**Finding a target effective hole mass among crystals of two elements**

We look for an effective hole mass of 2.25 mₑ, within 0.08 mₑ, among 13 crystals of two elements. Each candidate is calculated in turn with r2SCAN+D4 in VASP 6.6.1.

From previous calculations, the minimum direct gaps of the candidates are:

| candidate | structure | minimum direct gap (eV) |
|---|---|---|
| AlSb | wurtzite | 1.410 |
| BP | zinc blende | 3.663 |
| Sb2O3 | Fd-3m | 3.668 |
| Bi2Te3 | R-3m | 0.737 |
| GaSb | wurtzite | 0.432 |
| NaF | rock salt | 7.442 |
| BiCl | C2/m | 0.846 |
| GaP | wurtzite | 1.764 |
| KN3 | R-3m | 4.974 |
| BSb | zinc blende | 2.916 |
| AlSe | C2/m | 2.548 |
| AlAs | wurtzite | 2.326 |
| CdAs2 | I4_122 | 1.173 |

Earlier results for crystals of two elements show that those with a larger minimum direct gap mostly have a larger effective hole mass. This guides the choice of the next candidate.

For Bi2Te3, the first candidate, the result is 0.19 mₑ.

Too low, so a larger minimum direct gap is wanted next. KN3, with 4.974 eV, gives 2.27 mₑ.

Since this lies within the tolerance, the search ends with this crystal.